Which biaxial strain in its plane gives Sb2S3 (single layer) a mean nearest-neighbour distance of 2.7174 Å, within 0.0007 Å? Runs with PET-OMat-S in UPET 0.3.1 settle this. Only -1, -0.5, 0, +0.5 and +1 % may be used as settings for the runs.

The first run, at 0 %, gives 2.7246 Å.

So far the result is too high, and stretching a crystal usually moves its atoms apart. This points to −1 %, where we obtain 2.7177 Å.

That is close enough to the target, so we stop here.